The goal is to find which of 14 crystals that contain carbon has a Young's modulus of 291 GPa, within 10 GPa. The Young's modulus is calculated with PET-OMat-S in UPET, one candidate at a time.

We begin with known values. The following table gives the volume per atom of each candidate from earlier calculations.

<table>
<tr><th>candidate</th><th>structure</th><th>volume per atom (Å³)</th></tr>
<tr><td>Zr6AlSiC4</td><td>P-6m2</td><td>15.6</td></tr>
<tr><td>Si3Ge5Sn3C</td><td>P3m1</td><td>23.5</td></tr>
<tr><td>Hf4CN2</td><td>I4/mmm</td><td>13.6</td></tr>
<tr><td>TaMoC2</td><td>P-3m1</td><td>11.1</td></tr>
<tr><td>Si3Ge2Sn2PbC4</td><td>P1</td><td>17.2</td></tr>
<tr><td>Zr2Hf4C5N</td><td>Cm</td><td>12.6</td></tr>
<tr><td>TiAlWC</td><td>P6_3mc</td><td>13.5</td></tr>
<tr><td>Hf3CN2</td><td>C2/m</td><td>12.0</td></tr>
<tr><td>Ta8Nb2C5</td><td>C2/m</td><td>14.0</td></tr>
<tr><td>Ta2NbC3</td><td>C2/m</td><td>11.3</td></tr>
<tr><td>Nb4WCN4</td><td>R3m</td><td>11.0</td></tr>
<tr><td>HfTaSi8C10</td><td>Cm</td><td>11.4</td></tr>
<tr><td>Ta2Nb2WC5</td><td>Imm2</td><td>11.2</td></tr>
<tr><td>Mo3PC2</td><td>R32</td><td>11.8</td></tr>
</table>

Earlier results for crystals that contain carbon show a trend. Those with a larger volume per atom mostly have a lower Young's modulus. We use this to guide the choice.

1. First, TaMoC2 is calculated. The result is 427 GPa.
2. The value lies above the target. A crystal with a larger volume per atom is therefore next. This is Ta8Nb2C5, at 14.0 Å³. The result is 283 GPa.

This crystal meets the target. No further candidates need to be checked.